## The biaxial strain in the (001) plane at which MgS (rock salt) reaches the wanted density

For MgS (rock salt), we want a density of 2.738 g/cm³ (within 0.008 g/cm³) and ask which biaxial strain in the (001) plane gives it. Calculations with PBEsol in Quantum ESPRESSO 7.5 were used to find out. The runs were limited to -2, -1, 0, +1 and +2 %, so no other settings were available to us.

We started at 0 % and got 2.694 g/cm³.

So far the value is too low. We know that stretching a crystal usually lowers its density, so the next step was -1 %, which gave 2.733 g/cm³. This is close enough to 2.738 g/cm³, and we are done after two runs.